This entry records a search for the share of Ge replaced by Si at which Pt2Ge (P-62m) has a density of 16.01 g/cm³, to within 0.06 g/cm³. All runs use SevenNet-0 in SevenNet. The accessible settings are limited to 0, 33.3, 66.7 and 100 %, and the answer is therefore confined to these values.

At 0 %, the result was 16.13 g/cm³.

Because the first run was made at the extreme setting and its result was too high, the search can proceed in one direction only. The run at 33.3 % followed and gave 15.81 g/cm³. The target of 16.01 g/cm³ is bracketed by the results for 0 % and 33.3 %, which are neighbours among the available settings. Both miss the tolerance, so no setting is accepted. The result for 0 % is the closest, at 16.13 g/cm³. By linear interpolation the target would be reached at about 12 %.